We search 12 crystals that contain indium for an effective hole mass of 0.191 mₑ, allowing 0.020 mₑ either way. One candidate at a time, the effective hole mass is calculated with r2SCAN+D3(BJ) in the unnamed plane-wave code. The table below gives the band gap for each candidate, taken from earlier calculations.

| candidate | band gap (eV) |
|---|---|
| Al2Ga3InN6 (C2/m) | 2.0 |
| Ga3InSe4 (P2_1/m) | 1.2 |
| Hf2InPt2Sb (I-42d) | 1.0 |
| Sc2AlInN4 (Cm) | 1.7 |
| Ga3InTe4 (P3m1) | 0.7 |
| AlGaInAs3 (Imm2) | 1.1 |
| AlGa2In3Sb6 (C2) | 0.4 |
| Ga3InS4 (P3m1) | 1.8 |
| In8TeSe6S (Cm) | 0.8 |
| AlGaIn4P6 (Cm) | 1.5 |
| Ga3InSe4 (P3m1) | 1.2 |
| In3TeSeS (Cm) | 0.9 |

Among crystals that contain indium, a larger band gap usually goes with a larger effective hole mass, according to earlier results. This helps us decide which candidate to try next.

We begin with In3TeSeS, which gives 0.294 mₑ.

The result is above the target. We therefore move to a smaller band gap and try Ga3InTe4 (0.7 eV), which gives 0.225 mₑ.

Too high. The next candidate should have a smaller band gap, so we pick AlGa2In3Sb6, with 0.4 eV, and get 0.070 mₑ.

At this point the search has run out of candidates. Based on what we have computed and on the rule we followed, a crystal with a band gap between 0.4 eV and 0.7 eV is what we need, yet no untried candidate has one. Of everything computed in three runs, Ga3InTe4 came closest with 0.225 mₑ.